**A target formation energy and where to find it among crystals of space group I4_1/a that contain oxygen**

Here 8 crystals of space group I4_1/a that contain oxygen are checked one at a time for a formation energy of −2.28 eV/atom, to within 0.06 eV/atom, using WC in SIESTA. Earlier calculations give the mean nearest-neighbour distance for each candidate:

\begin{tabular}{lr}
\hline
candidate & mean nearest-neighbour distance (Å) \\
\hline
ZrTiO4 & 1.8998 \\
BaMoO4 & 1.9395 \\
SbAsO4 & 1.8524 \\
WPbO4 & 1.9370 \\
BiAsO4 & 1.8576 \\
LaAsO4 & 1.8601 \\
InAsO4 & 1.8265 \\
TiSnO4 & 1.9076 \\
\hline
\end{tabular}

We can use a trend seen before in crystals of space group I4_1/a that contain oxygen: a larger mean nearest-neighbour distance mostly comes with a lower formation energy. It points to the next candidate.

1. First up is BiAsO4, with a formation energy of −1.22 eV/atom.
2. Since the result is too high, we turn to TiSnO4, which has a larger mean nearest-neighbour distance (1.9076 Å). It gives −2.30 eV/atom.

This is the one. No further candidates are needed.